Biaxial strain in the (100) plane needed to reach a target density in Al4GaSb5 (Cm)

At which biaxial strain in the (100) plane does the density of Al4GaSb5 (Cm) reach 4.404 g/cm³, within 0.010 g/cm³? This is answered here by calculations with PET-OMat-S in UPET 0.3.1. Keep in mind that runs exist only for -2.4, -1.2, 0, +1.2 and +2.4 %, so the answer must be one of these settings.

The search starts at 0 %, and the value there is 4.325 g/cm³.
The value so far is too low. Since stretching a crystal usually lowers its density, the next setting to try is −2.4 %, which gives 4.471 g/cm³.
Drawing a straight line through the last two points gives about −1.3 % for the target. The nearest setting we can use is −1.2 %. It gives 4.398 g/cm³.
The run at −1.2 % gives 4.398 g/cm³, which meets the target. In total the search needed three runs.